Which of 12 crystals that contain niobium has an effective electron mass of 2.49 mₑ, within 0.08 mₑ? The effective electron mass is calculated with TPSS in VASP 6.6.1, one candidate at a time. Geometries: taken from a prior relaxation with PBEsol. The candidates and their band gaps, known from earlier runs:

| candidate | structure | band gap (eV) |
|---|---|---|
| Lu2TaNbO8 | P2 | 3.623 |
| Li2NbBiO6 | R-3 | 1.597 |
| Li2TaNbO6 | R-3 | 2.967 |
| NbBiO4 | Pmn2_1 | 2.179 |
| Nb2Pd3Se8 | Pbam | 0.488 |
| LaLuTaNbO8 | P2 | 3.609 |
| Sc2TaNbO8 | P2 | 3.802 |
| TaNbBi2O8 | Pm | 2.123 |
| Nb2Cd2O7 | Fd-3m | 2.134 |
| TaNbAg2O6 | R3 | 1.659 |
| Na2TaNbO6 | R3 | 2.738 |
| La2TaNbO8 | P2 | 3.588 |

Guide for the search: among crystals that contain niobium, the band gap and the effective electron mass have mostly risen together in earlier results, a larger band gap going with a larger effective electron mass.

1. For TaNbAg2O6, taken first, the calculated effective electron mass is 0.59 mₑ.
2. Too low, so next a crystal with a larger band gap: LaLuTaNbO8 (band gap 3.609 eV), which gives 2.52 mₑ.

Match found: this is the crystal that was looked for. Search closed.